The target is a volume per atom of 30.20 Å³ for Sn5Te3Se2 (R-3m), with a tolerance of 0.02 Å³. We vary the strain along [0001] under uniaxial stress and calculate each setting with PET-MAD-S 1.6 in UPET. For this question the available settings are -2.4, -1.2, 0, +1.2 and +2.4 %. Intermediate values cannot be run.

The first run, at -1.2 %, gives 30.32 Å³. The result so far is too high, and stretching a crystal usually gives it more volume. On that basis the search continues with -2.4 %, which returns 30.21 Å³. The result lies within the tolerance, which completes the search after two runs.